The task is to find the pressure at which the volume per atom of Ge4Te3Se (Pm) reaches 22.7 Å³, within 0.1 Å³. We answer it with PBEsol calculations in GPAW 26.7.0. Calculations are available only at 0, 2, 4 and 6 GPa, so the answer has to be chosen from among these settings.

We begin at 4 GPa and obtain 23.4 Å³. As the value we have is too high, we use the fact that pressure lowers the volume per atom to decide where to go next. This points to 6 GPa, for which the calculation gives 22.7 Å³. That is close enough to the target, and the search is complete after two runs.